Search for the pressure that gives ZnSiAs2 (I-42d) a target lattice parameter a

The question is at which pressure the lattice parameter a of ZnSiAs2 (I-42d) reaches 5.552 Å, within 0.002 Å. Calculations with PBEsol in the unnamed code answer it. Only the settings 0, 0.5, 1, 1.5 and 2 GPa are available for runs.

A first run at 0 GPa gives 5.586 Å. Status: the value is too high. Known relation: pressure usually shortens the lattice parameters. Next setting: 0.5 GPa. Result: 5.574 Å. A linear estimate from the last two runs gives about 1.42 GPa. The closest setting available is 1.5 GPa. The run there gives 5.551 Å. The target of 5.552 Å is met within the tolerance. The search stops here.